Finding a crystal with a required volume per atom among crystals that contain iron

In this example we ask which of 13 crystals that contain iron has a volume per atom of 13.33 Å³, within 0.10 Å³. The volume per atom is calculated for one candidate at a time, using LDA in VASP.

To guide the search we use the mean atomic mass, which is known for each candidate and shown in the following table.

```
candidate   structure  mean atomic mass (u)
La2AlFeO6       Fm-3m                    46
AlFe2Si       Heusler                    42
Fe3Co4           R-3m                    58
SrFe2PbO6      P4/mmm                    50
Zn3Be3FeCo      P-4m2                    42
Fe2CoNi          Pmmm                    57
FeCoPb2O6       Fm-3m                    63
Fe2Co            Cmmm                    57
Li2InFeO4       I-4m2                    31
MnFe2Ni8Pd       Pmmm                    62
FeSb2            Pnnm                   100
Fe5Ni2Pt3        P2/m                    98
Fe2SnPbO6      P4/mmm                    53
```

Earlier results for crystals that contain iron show that those with a higher mean atomic mass mostly have a larger volume per atom. We use this trend to guide our choice. Our starting candidate is Fe2CoNi, whose volume per atom is found to be 10.02 Å³. We are below the target, so we look for a higher mean atomic mass. The choice falls on Fe5Ni2Pt3, with 98 u, which gives 12.08 Å³. Because this is too low, the next run is for FeSb2, a crystal with a higher mean atomic mass (100 u). It yields 18.96 Å³. At this point the search has no crystal to propose. With 13.33 Å³ as the goal, the results so far and the rule we followed indicate a mean atomic mass between 98 u and 100 u for the wanted crystal. None of the remaining candidates has a value in that range. For reference, the closest result was that of Fe5Ni2Pt3, at 12.08 Å³.